### Finding a crystal with a target bulk modulus among crystals that contain tellurium

The task is to find which of 11 crystals that contain tellurium reaches a bulk modulus of 38.2 GPa ±1.0 GPa. Candidates are run one by one with WC in SIESTA. Earlier calculations give the volume per atom of each candidate:

```
candidate      structure  volume per atom (Å³)
In2HgTe4           I-42m                 34.41
Zn2TeSe              R3m                 25.81
GeTe           NiAs type                 27.14
MgHgTe2             P3m1                 34.84
Cd3PbTe4           P-43m                 36.87
HfRuTe      half-Heusler                 20.47
ZnCd3Te4           P-43m                 32.91
Zn2HgTe2Se          P3m1                 28.90
Hg3TeS2            I-4m2                 28.58
Zn2TeS              P3m1                 23.37
CdPb2Te3           P-3m1                 31.51
```

Among crystals that contain tellurium, those with a larger volume per atom have mostly had a lower bulk modulus in earlier results. That guides which candidate to try.

I started with HfRuTe. Its bulk modulus comes out as 151.9 GPa. Since the value is too high, the next candidate is MgHgTe2, whose volume per atom is larger (34.84 Å³). Result: 38.1 GPa. It matches 38.2 GPa, which ends the search after two runs.